Which of 10 crystals of space group Amm2 has a band gap of 0.384 eV, within 0.050 eV? The band gap is calculated for one candidate at a time with PBE+D4 in CP2K. The table lists the formation energy of each candidate as obtained in earlier calculations.

| candidate | formation energy (eV/atom) |
|---|---|
| Al3GaSb2As2 | −0.2182 |
| Zn3CdO4 | −1.3041 |
| Al3GaAs3P | −0.4386 |
| MgZn2CdO4 | −1.5897 |
| Al3BSb2As2 | 0.0181 |
| Zn3CdS4 | −0.8277 |
| Al3InSb2As2 | −0.1879 |
| Al3GaSb3P | −0.1717 |
| Zn3CdSe4 | −0.5876 |
| Cd4Cu7Ag | 0.0449 |

Among crystals of space group Amm2, a higher formation energy has mostly gone with a smaller band gap in earlier results. The choice of candidates follows this rule.

Starting with Zn3CdSe4, the result is 1.019 eV. To lower the result, Cd4Cu7Ag, with a higher formation energy of 0.0449 eV/atom, is calculated next: 0.000 eV. A straight line through the last two results puts the target at a formation energy of about −0.1935 eV/atom. Of those left, Al3InSb2As2 comes nearest (−0.1879 eV/atom) and gives 0.360 eV. This crystal is therefore the one sought, and the search ends.